Finding the biaxial strain in the (001) plane at which Ti2CN (P4/mmm) reaches a target density

For Ti2CN (P4/mmm), the aim is to find the biaxial strain in the (001) plane at which the density comes to 4.98 g/cm³, within 0.01 g/cm³, using MACE-MPA-0 calculations in MACE 0.3.16. Only the settings 0, +1, +2 and +3 % were available for the runs.

First, +1 % is tried, giving 5.06 g/cm³.

It is known that stretching a crystal usually lowers its density. With the present value too high, the next run therefore uses +3 %, which yields 4.90 g/cm³.

A straight line through the last two runs reaches the target at about +2.0 %. The nearest available setting is +2 %, and it gives 4.98 g/cm³.

Since this result is close enough to the target of 4.98 g/cm³, the search ends.